### Matching a target effective electron mass within crystals that contain bismuth

This brief looks among 12 crystals that contain bismuth for one with an effective electron mass of 0.41 mₑ, with a tolerance of 0.01 mₑ. Runs use PBE+D3(BJ) in GPAW 26.7.0, one candidate at a time.

Earlier calculations give the band gap of each candidate:

| candidate | structure | band gap (eV) |
|---|---|---|
| YBiSe2S | R3m | 1.178 |
| Bi2Sb2Te4SeS | Cm | 0.296 |
| LuBiO3 | P3m1 | 1.990 |
| NaBiO2 | P4mm | 1.035 |
| Y2Bi2Te3Se3 | Cm | 0.888 |
| Bi2TeSeO | R3m | 0.718 |
| Bi2SeS2 | Pm | 0.460 |
| Bi4Te3Se2S | Pm | 0.522 |
| Bi2I3Br3 | Cm | 2.282 |
| BiSBr | Pnma | 1.900 |
| Bi3SbTe3SeS2 | Cm | 0.512 |
| Bi2Sb2TeSe2S3 | Pm | 0.452 |

For crystals that contain bismuth, earlier results show band gap and effective electron mass mostly rising together: a larger band gap usually means a larger effective electron mass. I pick candidates accordingly. The search begins with Bi2SeS2, with an effective electron mass of 0.17 mₑ. Too low. I pick LuBiO3, with a larger band gap of 1.990 eV, and get 0.41 mₑ. The result is close enough to 0.41 mₑ. I take this crystal as the answer.